Dependence of the transverse strain of Mg2TiSiO6 (R3) on strain along [11-20] under uniaxial stress

The aim was to find the strain along [11-20] under uniaxial stress for which the transverse strain of Mg2TiSiO6 (R3) equals −0.3 % within 0.1 %. All runs used PET-OMat-S in UPET. Calculations are available only at the following settings: -2.4, -1.2, +1.2 and +2.4 %.

The first setting, −2.4 %, gives a value of 0.8 %.

It is known that a crystal that is stretched in one direction usually shrinks across it. As the value so far was too high, the search moved to +1.2 %, where the result was −0.3 %.

The tolerance is thus satisfied, and the search terminates after two runs.